### The biaxial strain in the (001) plane required for a target mean nearest-neighbour distance in Cu2GePbS4 (I-4)

To locate the biaxial strain in the (001) plane that brings the mean nearest-neighbour distance of Cu2GePbS4 (I-4) to 2.3611 Å (tolerance 0.0010 Å), we carried out a series of PET-MAD-S 1.6 calculations with UPET 0.3.1. Calculations are available only at the following settings: -2.4, -1.2, 0, +1.2 and +2.4 %.

At 0 %, the calculation gives 2.3518 Å. It is known that stretching a crystal usually moves its atoms apart. As the value so far was too low, the search moved to +1.2 %, where the result was 2.3566 Å. Drawing a straight line through the two most recent runs gives an estimate of about +2.3 %. The nearest setting available is +2.4 %, which yields 2.3616 Å. The result is within the tolerance, so no further runs were required.